**Finding the pressure that gives TiSi2GeO8 (P3m1) a chosen density**

At which pressure does the density of TiSi2GeO8 (P3m1) come to 2.461 g/cm³, within 0.010 g/cm³? I used rSCAN calculations in VASP 6.6.1 to find out. Only the settings 0, 5, 10, 15 and 20 GPa are open to calculation here.

I started at 0 GPa, which gives 2.172 g/cm³. The current value is too low. From physics, pressure raises the density. The next setting is therefore 10 GPa, and there the value is 2.327 g/cm³.

The linear estimate from the last two runs is about 18.6 GPa. I used 20 GPa, the nearest setting available, and it gives 2.461 g/cm³. The result meets the target of 2.461 g/cm³ within the tolerance, so the search ends after three runs.